Using PBEsol in GPAW 26.7.0, we calculate the formation energy of one candidate after another from 11 crystals that contain aluminium until one comes within 0.030 eV/atom of -0.172 eV/atom.

For each candidate, the mean nearest-neighbour distance is already known from previous calculations. These values are collected below.

| candidate | mean nearest-neighbour distance (Å) |
|---|---|
| AlW3 (Fm-3m) | 2.71 |
| Al6CuRu2 (C2/m) | 2.58 |
| Lu2MgAl (Heusler) | 3.07 |
| MgAl2Se4 (spinel) | 2.55 |
| AlCu6Ge (Pmm2) | 2.57 |
| Al8CuPtIr2 (C222) | 2.58 |
| TaMnAl10 (P312) | 2.70 |
| Al5Co3 (Im-3m) | 2.52 |
| Al3CoCu (P3m1) | 2.41 |
| Al4Co (I4/m) | 2.64 |
| SrAl2PbO6 (R32) | 1.98 |

Within crystals that contain aluminium, earlier calculations suggest that a larger mean nearest-neighbour distance usually comes with a higher formation energy. That tendency guides which candidate is tried next. The first candidate is Al8CuPtIr2, whose formation energy comes out as -0.515 eV/atom. The result is below the target. We therefore move to a larger mean nearest-neighbour distance and take AlW3 (2.71 Å), which gives 0.160 eV/atom. The last two results, taken on a straight line, point to a mean nearest-neighbour distance of about 2.65 Å. We therefore take Al4Co, whose mean nearest-neighbour distance of 2.64 Å is nearest, and obtain -0.166 eV/atom. This crystal meets the requirement, and the search is complete.